### Screening crystals of space group P-6m2 that contain nitrogen for a target density of states near the Fermi level

Which of 11 crystals of space group P-6m2 that contain nitrogen has a density of states near the Fermi level of 0.28 states/eV per atom, within 0.02 states/eV per atom? We calculated the density of states near the Fermi level with PBE+D3(BJ) in GPAW 26.7.0, one candidate at a time. For each candidate, the volume per atom is already available from earlier calculations and is given in the table below.

```
candidate  volume per atom (Å³)
HgSiN2                     14.5
WMoN2Cl2                   13.6
BeSiN2                      9.4
WMoBr2N2                   14.5
CdSiN2                     14.2
WMoI2N2                    16.0
InB3N4                     12.1
FeB3N4                     10.2
WMoN2F2                    11.8
TaMoI2N2                   17.0
AlPN2                      12.2
```

For crystals of space group P-6m2 that contain nitrogen, earlier results indicate that the density of states near the Fermi level is mostly higher where the volume per atom is larger. The search made use of this relation. The calculation for BeSiN2, taken first, gives 0.10 states/eV per atom. To raise the result, we selected a crystal with a larger volume per atom: FeB3N4, at 10.2 Å³. Its calculation yields 0.18 states/eV per atom. Fitting a straight line to the last two points, the target corresponds to a volume per atom near 11.2 Å³. WMoN2F2, at 11.8 Å³, is the nearest candidate left and yields 1.21 states/eV per atom. With the target set at 0.28 states/eV per atom, the search did not yield a matching crystal. The rule applied throughout, together with the results obtained, constrains the volume per atom of the wanted crystal to lie between 10.2 Å³ and 11.8 Å³. None of the candidates not yet examined falls in this window, and the best approximation remains FeB3N4, with 0.18 states/eV per atom.